At which pressure does the lattice parameter a of RuC3Br2O3 (C2/m) reach 10.38 Å, within 0.09 Å? Calculations with r2SCAN+D3(BJ)-ATM in the unnamed code answer this question. Calculations can only be run at 0, 2, 4 and 8 GPa.

The search begins at 0 GPa, which gives 10.62 Å.

So far the value is too high. Since pressure usually shortens the lattice parameters, the next setting lies on the side that corrects this, and 4 GPa gives 9.94 Å.

From a linear estimate through the last two runs, the target lies at about 1.4 GPa. The closest setting, 2 GPa, gives 10.18 Å.

The search ends without a match. Between 0 GPa and 2 GPa, which are neighbours among the available settings, the target of 10.38 Å is bracketed, yet both results miss the tolerance. The nearer one belongs to 2 GPa (10.18 Å), and linear interpolation puts the target at about 1.1 GPa.